This search seeks the strain along [100] under uniaxial stress for which the uniaxial stress of Si2GeSn (Cm) equals 0.4 GPa within 0.1 GPa. All runs are PBEsol calculations in VASP. Only the settings -1, -0.5, +0.5 and +1 % are available for calculation.

The first run, at -1 %, gives -0.8 GPa. The search has so far given a value that is too low. We used the fact that more stretching needs more tensile stress to choose the next setting. That setting is +0.5 %. The result is 0.4 GPa. The target is met within the tolerance. The search ends with this run.